This section determines the strain along [1-100] under uniaxial stress at which InAgO2 (R-3m) attains a uniaxial stress of −3.26 GPa, within 0.30 GPa, using LDA calculations carried out in SIESTA. Calculations are available at -2.4, -1.2, +1.2 and +2.4 % and at no other settings.

The first run, at −1.2 %, gives −1.52 GPa.

So far the result is too high. It is known that more stretching needs more tensile stress, and this points the search toward −2.4 %. The value there is −3.07 GPa.

This lies within the tolerance of the target, and the search ends after two runs.